Search over thickness of a film with (11-20) faces for a target electron affinity of AlN (wurtzite)

The question here is at which thickness of a film with (11-20) faces the electron affinity of AlN (wurtzite) comes within 0.03 eV of 2.84 eV. I answered it with PBE+D3 calculations in SIESTA 5.4.2. All calculations start from structures that I relaxed earlier with PBE. My runs can be set up at 4.7, 6.3, 7.8 and 9.4 Å and nowhere else.

I started at 9.4 Å, which gives 2.74 eV. The first run was at an extreme setting and gave a value that was too low. Only settings on one side of it remain, so I continued with 7.8 Å, which gives 2.83 eV. That result lies close enough to the target of 2.84 eV, and the search stops after two runs.